**Finding the biaxial strain in the (110) plane that gives AlAs (zinc blende) a chosen longitudinal speed of sound**

We look for the biaxial strain in the (110) plane that gives AlAs (zinc blende) a longitudinal speed of sound of 5.860 km/s, to within 0.007 km/s. Each run is a PBEsol calculation in Quantum ESPRESSO 7.5. We may pick from -0.75, 0, +0.75 and +1.5 %. No other setting can be run.

Run one is at 0 %. It yields 5.819 km/s.
This falls short of the target. A single point cannot show the way. At +0.75 %, the second run gives 5.770 km/s.
By a straight line through the last two points, the target lies at about -0.63 %. The run at -0.75 %, the nearest setting, gives 5.864 km/s.
The search ends at -0.75 %. Its value of 5.864 km/s lies within the tolerance. Total: three runs.

All runs so far appear in the next table. They are given in the order in which they were made.

| strain (%) | longitudinal speed of sound (km/s) |
|---|---|
| 0 | 5.819 |
| 0.75 | 5.770 |
| -0.75 | 5.864 |